I wanted to find out which of 10 crystals of two elements had a Debye temperature of 121.68 K, within 20.00 K. The candidates were calculated one at a time with r2SCAN+SOC in VASP. Earlier calculations had given the volume per atom for each candidate, as shown in the following table.

| candidate | structure | volume per atom (Å³) |
|---|---|---|
| Ge3As4 | P-43m | 23.3 |
| InSb | wurtzite | 35.3 |
| TaP | I4_1md | 15.8 |
| YPb3 | Cu3Au type | 28.7 |
| InN | rock salt | 12.7 |
| TaAs | I4_1md | 17.4 |
| YPt3 | Cu3Au type | 17.2 |
| TlCl | rock salt | 33.1 |
| Si3As4 | P-43m | 21.6 |
| AlN | rock salt | 8.2 |

For crystals of two elements, earlier results had shown that a larger volume per atom mostly went with a lower Debye temperature. The next candidate was chosen with this in mind.

1. The search began with InN. Its Debye temperature came out as 514.58 K.
2. The value was too high. The next candidate therefore had a larger volume per atom: Ge3As4, with 23.3 Å³, which gave 299.68 K.
3. From a straight line through the last two results, the target corresponded to a volume per atom of about 32.1 Å³. Among the candidates left, TlCl was nearest at 33.1 Å³. Its result was 110.55 K.

This crystal was therefore the one sought, found after three runs.